The goal is a Fermi velocity of 7.91 ×10⁵ m/s, within 0.01 ×10⁵ m/s, for Ir (fcc). The setting to adjust is the shear strain between [001] and [110], and each run uses PBEsol in the unnamed plane-wave code. The settings that can be run are 0, +1.8, +3.6 and +5.4 %, and nothing in between.

We start at 0 % and obtain 8.02 ×10⁵ m/s.

Since the starting setting was an extreme one and its result came out too high, the search can only move in one direction. Trying +3.6 % gives 7.91 ×10⁵ m/s.

So the answer is +3.6 %, where the value is 7.91 ×10⁵ m/s. It took two runs to reach 7.91 ×10⁵ m/s.